The task here is to pick out, from 9 crystals of space group P-6m2, one with a density of states near the Fermi level of 0.456 states/eV per atom to within 0.007 states/eV per atom. The density of states near the Fermi level is calculated one crystal after another, using PBE in PySCF. The geometries used here were relaxed with PBE+D3(BJ) first.

The candidates, with their mean atomic mass, which is known already:

| candidate | mean atomic mass (u) |
|---|---|
| ZnSnN2 | 53.03 |
| NbWS4 | 67.50 |
| Ga2PN | 46.11 |
| TaMoSe2S2 | 83.16 |
| NbMoSe2S2 | 68.49 |
| ZnGeN2 | 41.51 |
| ReMoSe2S2 | 84.04 |
| ZnSiN2 | 30.37 |
| ReWTe2Se2 | 130.53 |

Past results on crystals of space group P-6m2 point one way. A higher mean atomic mass usually comes with a higher density of states near the Fermi level, and that helps decide what to try.

I started with ZnSiN2, which gives a density of states near the Fermi level of 0.274 states/eV per atom.

That's too low, so next is a crystal with a higher mean atomic mass: NbMoSe2S2, at 68.49 u. It gives 0.456 states/eV per atom.

This crystal fits the target of 0.456 states/eV per atom. The search ends here.